The biaxial strain in the (001) plane is sought at which the mean nearest-neighbour distance of Zr2N2O (P2_1/m) comes to 2.1182 Å (tolerance 0.0030 Å). Method: PBE in the unnamed plane-wave code. The calculations can be run at -3, -1.5, 0, +1.5 and +3 % and at no other setting.

Start at 0 %, which gives 2.0892 Å. The current value is too low. As stretching a crystal usually moves its atoms apart, +1.5 % is the setting to try next. It gives 2.1038 Å. The last two runs, joined by a straight line, point to about +3.0 %. At +3 %, the closest available, the result is 2.1192 Å. This is within the tolerance of the target, so the search ends.